This search seeks the strain along [0001] under uniaxial stress at which the density of MgFeO3 (R-3) equals 4.561 g/cm³ within 0.004 g/cm³, computed with PBEsol in VASP. The accessible settings are restricted to -2, -1, 0, +1 and +2 %.

The run at +1 % returns 4.504 g/cm³. The value is too low. Since stretching a crystal usually lowers its density, the next setting is -1 %, which gives 4.550 g/cm³. The step went the right way but not far enough, so -2 % follows. It gives 4.571 g/cm³. The neighbouring settings -2 % and -1 % bracket the target of 4.561 g/cm³, but neither result is within tolerance. The closest is -2 %, with 4.571 g/cm³. Linear interpolation between the two reaches the target at about -1.5 %.